A volume per atom of 17.47 Å³, to within 0.30 Å³, is sought among 15 crystals that contain lithium. One candidate at a time is calculated with LDA in VASP 6.6.1. For each candidate, the mean atomic mass is available in advance, as shown below.

| candidate | mean atomic mass (u) |
|---|---|
| LiTaO3 (R-3c) | 47 |
| Li2AlPd (F-43m) | 37 |
| LiLaSn2O6 (Pmm2) | 48 |
| Li5MoAs2N (P4/mmm) | 33 |
| RbLiTa2O6 (Pmm2) | 55 |
| Li6NiCl8 (Fm-3m) | 26 |
| Li3Zn2SbO6 (C2/m) | 31 |
| LiZnN (P4_2/mmc) | 29 |
| NaLi3H4 (Pm-3m) | 6 |
| LiIn2Pt (Heusler) | 108 |
| Li2Zn2GaSb (R3m) | 56 |
| LiBe2Ge2 (P4/nmm) | 34 |
| Li2MgTl (Heusler) | 61 |
| Li5Br2Cl3 (R-3m) | 30 |
| LiAlSn (half-Heusler) | 51 |

Earlier results for crystals that contain lithium show that a higher mean atomic mass mostly goes with a larger volume per atom. This is used to guide the choice of candidates.

For LiBe2Ge2, the first candidate, a volume per atom of 13.78 Å³ is calculated.

The value falls short of the target. Next, Li2Zn2GaSb is chosen for its higher mean atomic mass (56 u), and 17.55 Å³ is obtained.

This crystal is accordingly taken as the one that was looked for, and no further crystals are examined.